This search determines the strain along [001] under uniaxial stress that brings the density of CdF2 (fluorite) to 6.515 g/cm³, within 0.004 g/cm³. Calculations use PBEsol and are performed in GPAW. Runs are available only at the following settings: -3, -2, -1 and 0 %.

At 0 %, the calculated value is 6.428 g/cm³. As stretching a crystal usually lowers its density, a value that is too low indicates on which side to continue. The next run uses -1 % and yields 6.456 g/cm³. From a linear estimate the target lies at about -3.1 %. At -3 %, the nearest available setting, the value is 6.513 g/cm³. This value lies within the tolerance around the target of 6.515 g/cm³, so the search stops here.